### Selection among crystals that contain tungsten by mean nearest-neighbour distance

Among 14 crystals that contain tungsten, which one has a mean nearest-neighbour distance of 2.1004 Å, to within 0.0400 Å? Candidates are calculated one after the other with PET-MAD-S 1.6 in UPET 0.3.1.

For all candidates, the mean atomic mass is available in advance. The values are as follows.

| candidate | structure | mean atomic mass (u) |
|---|---|---|
| W2TeO9 | Cmmm | 53 |
| WTeO6 | Pmm2 | 51 |
| Ca2WMoO8 | I-4 | 41 |
| ZnWO4 | P2/c | 52 |
| WMoC | P2_1/c | 97 |
| TaWC2 | C2/m | 97 |
| Nb4WMo3 | I4/mmm | 105 |
| NbW2 | I4/mmm | 154 |
| TiWO4 | P2_1/c | 49 |
| SrWO4 | I4_1/a | 56 |
| WP | I4_1md | 107 |
| InWO3 | cubic perovskite | 69 |
| VWCO | R3m | 66 |
| WMoO4 | Cmmm | 57 |

Previous calculations on crystals that contain tungsten show a tendency for the mean nearest-neighbour distance to be larger when the mean atomic mass is higher. This tendency informs the choice of the next candidate.

Starting with ZnWO4, the result obtained is 1.8688 Å.

Since the result falls short of the target, the next candidate should have a higher mean atomic mass. InWO3, at 69 u, is selected and yields 2.1505 Å.

Fitting a straight line to the last two points gives a mean atomic mass of roughly 66 u for the target. Among the candidates left, VWCO, with 66 u, is closest. Its result is 2.0998 Å.

This is the crystal that was sought, and the search concludes here.